We are given 9 crystals of two elements. We look for one whose maximum zone-centre phonon frequency without LO shift equals 901.1 cm⁻¹ to within 20.0 cm⁻¹. Each candidate is calculated separately with revPBE in GPAW 26.7.0. Earlier calculations give the volume per atom of each candidate. The table below lists these values.

```
candidate,structure,volume per atom (Å³)
RuSi2,fluorite,15.49
BaF2,fluorite,21.35
InF3,ReO3 type,18.70
ZrO2,P4_2/nmc,11.68
SnO2,P4_2/nmc,12.08
VB2,P6/mmm,7.99
SiGe,wurtzite,22.42
ScF3,ReO3 type,17.13
GeSn,zinc blende,30.57
```

Earlier results for crystals of two elements show a trend. Those with a larger volume per atom mostly have a lower maximum zone-centre phonon frequency without LO shift. We use this to guide the choice.

First we take GeSn. Its maximum zone-centre phonon frequency without LO shift is 214.2 cm⁻¹. The result falls short of the target. The next candidate should have a smaller volume per atom. We take ZrO2, whose volume per atom is 11.68 Å³, and obtain 612.4 cm⁻¹. That value is too low. A smaller volume per atom should help, so we try VB2 (7.99 Å³). The result is 908.5 cm⁻¹. The value matches the target within the tolerance. This crystal is the one sought, found after three runs.